**Search among crystals that contain yttrium for a given formation energy**

Problem: which of 12 crystals that contain yttrium has a formation energy of −0.502 eV/atom, within 0.080 eV/atom? The formation energy is calculated with r2SCAN in the unnamed code, one candidate at a time. Earlier calculations give the mean nearest-neighbour distance for each candidate, as listed below.

| candidate | structure | mean nearest-neighbour distance (Å) |
|---|---|---|
| YScInN3 | P3m1 | 2.3189 |
| YScInN3 | Amm2 | 2.1744 |
| YMg3 | Fm-3m | 3.1669 |
| YTaO4 | Cmc2_1 | 1.9956 |
| Y2BiSb3Br2O8 | I4mm | 2.3198 |
| ThY3 | Cu3Au type | 3.5894 |
| Y2BeAs2Te | P-6m2 | 2.5095 |
| YAl4N5 | C2/m | 2.0105 |
| Y2Ni3S2 | R-3m | 2.3579 |
| YAlCO | P6_3mc | 1.9984 |
| Y3Ga8 | Immm | 2.6367 |
| YScAl2In4N8 | Fmm2 | 2.1955 |

Among crystals that contain yttrium, a larger mean nearest-neighbour distance has mostly gone with a higher formation energy in earlier results. The search uses this as a guide.

1. For Y2BiSb3Br2O8, the first candidate, the calculated formation energy is −2.186 eV/atom.
2. The value is below the target. The next candidate, YMg3, has a larger mean nearest-neighbour distance of 3.1669 Å and yields −0.103 eV/atom.
3. The last result is too high, so the next candidate has a smaller mean nearest-neighbour distance: Y3Ga8, with 2.6367 Å. It gives −0.630 eV/atom.

After three runs, the search stops here. The rule and the results so far place the mean nearest-neighbour distance of the wanted crystal between 2.6367 Å and 3.1669 Å. No untried candidate has a mean nearest-neighbour distance in that range. The closest value came from Y3Ga8, with −0.630 eV/atom.